**Setting the mean nearest-neighbour distance of MgZn4SeS4 (R3m) by biaxial strain in the (10-10) plane**

Calculations with MACE-MPA-0 in MACE were run to find the biaxial strain in the (10-10) plane that brings the mean nearest-neighbour distance of MgZn4SeS4 (R3m) to 2.397 Å, within 0.001 Å. Runs are restricted to -0.75, 0, +0.75 and +1.5 %, and no intermediate settings can be computed.

The first run, at 0 %, gives 2.382 Å. It is known that stretching a crystal usually moves its atoms apart. As the current value is too low, the next setting is +1.5 %, and it gives 2.397 Å. Since the result falls within the tolerance of the target, the search ends.